Screening crystals that contain zinc for a target effective electron mass

Calculations with PBEsol in the unnamed code were made one candidate at a time to find which of 9 crystals that contain zinc had an effective electron mass of 0.115 mₑ, with a tolerance of 0.007 mₑ. The table below lists the minimum direct gap of the candidates, taken from earlier calculations.

| candidate | structure | minimum direct gap (eV) |
|---|---|---|
| ZnSe | P6_3mc | 1.2 |
| MgZnSe2 | R3m | 1.6 |
| CaZnC2O6 | R-3 | 5.0 |
| Zn2GaPN4 | I-4 | 2.9 |
| Mg2ZnCdO4 | P3m1 | 0.8 |
| ZnO | rock salt | 2.3 |
| Zn3HgS4 | P3m1 | 0.8 |
| ZnO | P6_3mc | 0.6 |
| ZnS | P6_3mc | 2.1 |

Among crystals that contain zinc, a larger minimum direct gap had mostly gone with a larger effective electron mass in earlier results. The choice of candidates followed this trend.

1. For CaZnC2O6, the first candidate, the effective electron mass was 1.016 mₑ.
2. Since the result was too high, the search moved to Mg2ZnCdO4, a crystal with a smaller minimum direct gap of 0.8 eV. Its value was 0.244 mₑ.
3. The value lay above the target. The next candidate therefore had a smaller minimum direct gap: ZnO (P6_3mc), with 0.6 eV, which gave 0.119 mₑ.

This crystal matched the target, and the search was complete after three runs.